# Which biaxial strain in the (0001) plane gives Mg2ScSe3F (P-6m2) the wanted strain normal to the plane

I looked for the biaxial strain in the (0001) plane at which the strain normal to the plane of Mg2ScSe3F (P-6m2) comes to 1.39 %, within 0.20 %, using PBE in GPAW. We can only run the calculations at -3, -1.5, +1.5 and +3 %.

Starting at +1.5 % gives -0.85 %.

The value so far is too low. Since a crystal that is stretched in a plane usually gets thinner across it, the next run was -3 %, which gave 1.72 %.

The results at -3 % and +1.5 % bracket the target. At -1.5 %, between them, the value is 0.85 %.

No setting reaches the target of 1.39 % within the tolerance. The target lies between the results for -3 % and -1.5 %, which are neighbouring settings, but neither result is close enough. The closest is -3 %, at 1.72 %. A straight line between the two results reaches 1.39 % at about -2.4 %.